Finding the biaxial strain in the (0001) plane that gives TaW2Mo3C6 (P3m1) a chosen mean nearest-neighbour distance

We look for the biaxial strain in the (0001) plane that gives TaW2Mo3C6 (P3m1) a mean nearest-neighbour distance of 2.211 Å, to within 0.002 Å. Each run is a PBE calculation in VASP 6.6.1. The choice of settings is fixed. Calculations can be done at -0.75, 0, +0.75 and +1.5 %, and at no other values.

We start at 0 %. The result is 2.201 Å. Our value is too low. Because stretching a crystal usually moves its atoms apart, the search moves toward +0.75 %. That run gives 2.208 Å. Right direction, too short a step. We go on to +1.5 % and get 2.216 Å. At this point the search stops. Neither +0.75 % nor +1.5 % is within the tolerance, although 2.211 Å lies between their results. The two are neighbours. Closest is +0.75 %, with 2.208 Å. Interpolating linearly gives about +1.03 % for the target.